The question is which of 8 crystals that contain palladium has a formation energy of -0.707 eV/atom, within 0.030 eV/atom. The formation energy is calculated for one candidate at a time with SCAN in VASP.

Below are the candidates together with their mean atomic mass, which is known already.

| candidate | structure | mean atomic mass (u) |
|---|---|---|
| CaPd | CsCl type | 73.2 |
| MgPd3 | Cu3Au type | 85.9 |
| Co2Pd | CdI2 type | 74.8 |
| PdSn4 | Ccce | 116.3 |
| Pd2Pt2SiGe | Pmmm | 117.3 |
| BaPd2AsP | P4mm | 91.2 |
| Al3Pd2 | P-3m1 | 58.8 |
| K2PdO2 | Immm | 43.3 |

Among crystals that contain palladium, earlier results indicate that a higher mean atomic mass usually goes with a higher formation energy. That trend is used to guide the search.

1. The first candidate is PdSn4, and its formation energy comes out at -0.203 eV/atom.
2. Being too high, this calls for a candidate with a mean atomic mass that is lower. MgPd3, at 85.9 u, gives -0.496 eV/atom.
3. Following a linear estimate based on the last two results, a mean atomic mass near 64.0 u should hit the target. Among the candidates left, Al3Pd2 (58.8 u) is nearest and gives -0.959 eV/atom.
4. A linear estimate from the last two results points to a mean atomic mass of roughly 73.5 u. The nearest remaining crystal is CaPd (73.2 u), and its result is -0.689 eV/atom.

Since this meets the target value -0.707 eV/atom, the search is finished.